At what pressure does the band gap of AlB2N3 (Fmm2) come to 3.29 eV, within 0.02 eV? This is settled by calculations with VASP using LAK. The structures had been optimised beforehand with r2SCAN+rVV10, a different method from that of the present calculations. Calculations are available only at 0, 1, 2 and 3 GPa, so the answer has to be drawn from these settings.

A calculation at 3 GPa provides the starting value of 3.25 eV. A value that is too low at the very end of the range leaves only the settings on one side to be tried, and the search accordingly moved to 1 GPa, where the result was 3.48 eV. Since the results at 1 GPa and 3 GPa bracket the target, 2 GPa, lying between them, is tried next and yields 3.36 eV. The search ended without a suitable setting. The target of 3.29 eV lies between the results for 2 GPa and 3 GPa, which are neighbours among the available settings, but neither falls within the tolerance. The closer of the two is 3 GPa, with 3.25 eV, and a straight line between the two results reaches the target at about 2.6 GPa.